Target: a mean nearest-neighbour distance of 2.15 Å, with a tolerance of 0.03 Å. Candidates: 15 crystals that contain sulfur. Each is calculated in turn with HSE06 in the unnamed plane-wave code. For each candidate, the mean atomic mass is known in advance:

```
candidate  structure  mean atomic mass (u)
SiS2          C222_1                  30.7
ZnGaCuS3          Cm                  49.1
MgGeS3           R-3                  38.6
Cu2SiS3       Cmc2_1                  41.9
YAgS2        P-42_1m                  65.2
PbS        rock salt                 119.6
InS        rock salt                  73.4
Ca6SeS5        P-62m                  40.0
Cu3AsS4        P-43m                  49.2
CuGeAsS          R3m                  60.8
InS             Pnnm                  73.4
CuS           P6_3mc                  47.8
La4TeSO4        Cmmm                  77.9
MgZnS2          P3m1                  38.5
AgGaS2          P3m1                  60.4
```

For crystals that contain sulfur, earlier results show that the mean nearest-neighbour distance is mostly larger where the mean atomic mass is higher. We let this guide the search. Candidate one: La4TeSO4. Result: 2.59 Å. That result is too high, so a crystal with a lower mean atomic mass comes next: Ca6SeS5, whose mean atomic mass is 40.0 u. It gives 2.86 Å. With Ca6SeS5, the value moved the wrong way despite the guide, which shows that the mean atomic mass does not decide everything. We carry on. Next, SiS2 was chosen for its lower mean atomic mass of 30.7 u, since the previous value was too high. It yields 2.13 Å. This is the crystal we were looking for, so the search ends here.